For LiCl (rock salt), the band gap is to be brought to 6.66 eV within 0.01 eV by choosing the pressure. Runs use PBEsol in the unnamed plane-wave code. Calculations are limited to -2, -1, 0, 0.3, 0.7, 1.5, 3, 5, 7.5 and 10 GPa.

The search begins at 0 GPa, which gives 6.35 eV. This falls short, but a single run gives no direction. A second run, at -1 GPa, gives 6.17 eV. A straight line through the last two runs reaches the target at about 1.72 GPa. The nearest available setting, 1.5 GPa, gives 6.59 eV. Right direction, too short a step. At 3 GPa, further on, the value is 6.63 eV. A straight line through the two latest points meets the target at roughly 4.13 GPa. Next is 5 GPa, the nearest available, giving 6.66 eV. The result is within the tolerance. The search is complete after five runs.

Table of runs, in order of calculation.

```
pressure (GPa)  band gap (eV)
0                        6.35
-1                       6.17
1.5                      6.59
3                        6.63
5                        6.66
```